Calculations with HSE06@PBE in GPAW 26.7.0 are used to find, among 12 crystals of space group C2/m, one whose minimum direct gap equals 6.7 eV within 0.2 eV. One candidate is calculated at a time. Before the present calculations, each structure was relaxed with PBEsol.

Listed below is the mean atomic mass of each candidate, which is known beforehand.

```
candidate     mean atomic mass (u)
Sr2ZrHfO6                     54.1
RbTaO3                        62.9
Ca2TaBiO6                     56.6
In2O3                         55.5
Ba3Nb4Pb3S16                  73.8
CdPb5Te6                     159.5
NbInO4                        45.3
SiGe2SnO8                     35.0
Y2Si2O7                       31.5
Mg3CdF8                       28.1
Li2CO3                        12.3
Ga4GeO8                       36.9
```

For crystals of space group C2/m, earlier results indicate that mean atomic mass and minimum direct gap mostly move in opposite directions. Candidates with a higher mean atomic mass are therefore expected to have a smaller minimum direct gap.

Calculated first, Ba3Nb4Pb3S16 has a minimum direct gap of 2.6 eV. Too low, so the search moves to a lower mean atomic mass. Li2CO3, with 12.3 u, gives 6.8 eV. This crystal is the one that was sought, and the search ends here.